The aim is to find, among 12 crystals of space group R-3, a crystal whose band gap is 4.10 eV to within 0.20 eV. Candidates were calculated one after another using PBE in Quantum ESPRESSO 7.5. The crystal structures used here had previously been relaxed with PBEsol. The table below lists the mean atomic mass of each candidate, which is already known.

\begin{tabular}{lr}
\hline
candidate & mean atomic mass (u) \\
\hline
Li2NbBiSe6 & 78.96 \\
Ge & 72.63 \\
YCu3Te3 & 94.62 \\
LiNbO3 & 29.57 \\
AlFeBi2O6 & 59.68 \\
LiBrF6 & 25.10 \\
Ba2TaBiO6 & 76.06 \\
MgSiO3 & 20.08 \\
LiAsF6 & 24.48 \\
Li2NbBiO6 & 41.18 \\
Li2NbBiS6 & 50.81 \\
Cu3BiS3 & 70.83 \\
\hline
\end{tabular}

The selection is guided by earlier results for crystals of space group R-3: in these, a higher mean atomic mass mostly goes with a smaller band gap. The value obtained for Li2NbBiO6, the starting candidate, is 1.48 eV. The next candidate is MgSiO3, selected for its lower mean atomic mass of 20.08 u, since the previous value was too low. Its result is 6.16 eV. The last two results define a straight line. It reaches the target at a mean atomic mass of about 29.37 u. Among those left, LiNbO3 is closest, at 29.57 u, and gives 4.00 eV. This crystal meets the target within the tolerance and is the one sought.